Which of 10 films that contain tellurium has a surface energy of 0.24 J/m², within 0.02 J/m²? The surface energy is calculated with MACE-MPA-0+D3(BJ) in MACE 0.3.16, one candidate at a time.

For every candidate, the mean nearest-neighbour distance is already available from previous calculations and is listed below.

| candidate | crystal structure | film | mean nearest-neighbour distance (Å) |
|---|---|---|---|
| RbAuTe(001) | Pmma | 7.2 Å | 2.9787 |
| MgZnTe2(11-20) | R3m | 4.4 Å | 2.6330 |
| Zn4CdTeSe4(010) | Imm2 | 8.2 Å | 2.4720 |
| ZnCdTe2(010) | Cm | 6.6 Å | 2.6725 |
| ZnTe(10-10) | wurtzite | 14.8 Å | 2.6181 |
| HgTe(100) | zinc blende | 4.6 Å | 2.7852 |
| Sc6TeO12(10-11) | R-3 | 11.8 Å | 1.9762 |
| Al2TeC(11-20) | R3m | 3.6 Å | 2.0715 |
| BaTeS2(100) | P-42_1m | 14.4 Å | 2.6567 |
| MgTe(11-20) | wurtzite | 16.0 Å | 2.7544 |

Earlier results for films that contain tellurium show that those with a larger mean nearest-neighbour distance mostly have a lower surface energy. This guides the choice of candidates. First run: MgTe(11-20), giving 0.46 J/m². Above the target. Next is RbAuTe(001), whose mean nearest-neighbour distance is larger at 2.9787 Å, with a result of 0.25 J/m². This crystal is the one sought, and the search ends here.